The aim is to find the biaxial strain in the (110) plane at which the volume per atom of BaSnO3 (cubic perovskite) reaches 14.320 Å³, to within 0.050 Å³. This is answered with PBE calculations in GPAW. Calculations can be run only at the following settings: -2.4, -1.2, 0, +1.2 and +2.4 %.

A first calculation at 0 % returns 14.549 Å³. It is known that stretching a crystal usually gives it more volume. With the present value too high, the search therefore moves to -2.4 %, which returns 14.062 Å³. A straight line through the last two runs reaches the target at about -1.1 %. The nearest available setting is -1.2 %, which gives 14.304 Å³. The result is within tolerance, which concludes the search.